Calculations with PBE in GPAW were run one candidate at a time to find which of 9 crystals that contain sulfur gives a density of 6.3 g/cm³ within 0.1 g/cm³.

Known values of the mean atomic mass for the candidates are tabulated below.

```
candidate,structure,mean atomic mass (u)
Tl2SnAs2S6,P-3,79.1
MgCd3S4,Cmmm,61.2
TiCrS2,P-3m1,41.0
Ga2Se2S,P1,65.9
LaCuSO,P-6m2,62.6
CdHgTeS,R3m,118.2
NaLiS2,P-6m2,23.5
Mg2CdHgTe3S,Pmm2,97.1
V4GeS8,F-43m,41.0
```

The candidates were ordered using a trend found in earlier results for crystals that contain sulfur: those with a higher mean atomic mass mostly had a higher density.

A first calculation for Mg2CdHgTe3S returned 5.0 g/cm³. The value was below the target. CdHgTeS followed, with a higher mean atomic mass of 118.2 u, and yielded 6.3 g/cm³. The requirement was met, and no further crystals were examined.